At which pressure does the lattice parameter c of FeB4 (Pnnm) come to 2.9913 Å, within 0.0020 Å? We answer this with PBEsol calculations in Quantum ESPRESSO. Calculations are available only at 0, 2.5, 5, 7.5 and 10 GPa.

A first run at 5 GPa returns 2.9706 Å. The value so far is too low. Since pressure usually shortens the lattice parameters, the next run used 2.5 GPa, which gave 2.9802 Å. The linear estimate from the last two runs places the target near -0.4 GPa. We run at 0 GPa, the closest available setting, and obtain 2.9904 Å. With this, the search for 2.9913 Å is complete after three runs.